The aim is to find the biaxial strain in the (111) plane at which ZnCuRh4O8 (F-43m) has a volume per atom of 11.00 Å³, to within 0.02 Å³. Runs are made with PBE+U in VASP. Only the following settings can be run: -3.6, -2.4, -1.2 and 0 %.

Run 1 is at 0 %. It gives 11.26 Å³.

Current value: too high. Because stretching a crystal usually gives it more volume, the search moves toward −2.4 %. Result: 11.01 Å³.

With this, the target 11.00 Å³ is met within the tolerance. The search is complete.